Dependence of the volume per atom of WSeS (P-6m2) on the biaxial strain in the (0001) plane

The aim here is to find the biaxial strain in the (0001) plane that gives WSeS (P-6m2) a volume per atom of 18.278 Å³ within 0.050 Å³. All calculations were done with PBE+D3(BJ) in GPAW. Only -3, -2, -1 and 0 % can be used as settings.

I started at 0 %, which gives 18.547 Å³. I found the value to be too high. As stretching a crystal usually gives it more volume, the next setting to try was -2 %, and it gave 17.942 Å³. Drawing a straight line through the two most recent results puts the target at roughly -0.9 %. The nearest setting I can use is -1 %. It gives 18.244 Å³. This is within the tolerance of the target, so I stopped the search here.